### Choosing among films with (100) faces by ionisation energy

The task is to find, among 11 films with (100) faces, a crystal whose ionisation energy is 5.44 eV. A deviation of 0.08 eV is allowed. The calculations use PBEsol in VASP, one crystal after another.

Each candidate's mean nearest-neighbour distance is known from earlier calculations and is shown in the table.

```
candidate        crystal structure    film  mean nearest-neighbour distance (Å)
Al3SbAs2(100)                 Imm2   6.2 Å                                 2.49
SnPb4Se5(100)               I4/mmm   8.6 Å                                 2.84
HfTiO4(100)                P-42_1m   9.4 Å                                 1.89
Zn2HgTe2Se(100)               Imm2   6.4 Å                                 2.55
AlIn2Cu3O6(100)               C2/m  14.1 Å                                 1.87
In2PBr(100)                 Pmn2_1   4.1 Å                                 2.63
ZrO2(100)                 P4_2/nmc  10.8 Å                                 2.03
YSc4N5(100)                   C2/m   9.3 Å                                 2.09
GaIn2P3(100)                  Imm2   4.0 Å                                 2.36
CsRbSe(100)                 P4/nmm   5.7 Å                                 3.36
Al5AsP4(100)                   I-4   4.4 Å                                 2.32
```

Earlier results for films with (100) faces show that those with a larger mean nearest-neighbour distance mostly have a lower ionisation energy. We use this to choose the next candidate. Start with HfTiO4(100). Its ionisation energy is 7.57 eV. We are too high. A crystal with a larger mean nearest-neighbour distance should help. In2PBr(100) has 2.63 Å and gives 5.23 eV. The last two results define a straight line. On it, the target falls at a mean nearest-neighbour distance of about 2.56 Å. Zn2HgTe2Se(100) comes closest, with 2.55 Å, and gives 5.19 eV. For Zn2HgTe2Se(100) the value moved the wrong way. The rule of thumb fails here. The mean nearest-neighbour distance alone does not decide the result. We continue. We are too low. A crystal with a smaller mean nearest-neighbour distance should help. GaIn2P3(100) has 2.36 Å and gives 5.43 eV. This crystal meets the target of 5.44 eV. We stop after four runs.